Target: a density of 7.89 g/cm³ for ReMoTe2S2 (Imm2), within 0.01 g/cm³. The setting to vary is the biaxial strain in the (001) plane. All runs use PBEsol in VASP 6.6.1. The search is limited to -1.2, 0, +1.2 and +2.4 %. Runs cannot be made at any other setting.

The opening run uses 0 %. It yields 7.80 g/cm³. The value so far is too low. It is known that stretching a crystal usually lowers its density. The next setting is therefore -1.2 %. It gives 7.89 g/cm³. That is close enough to 7.89 g/cm³. No further runs are needed.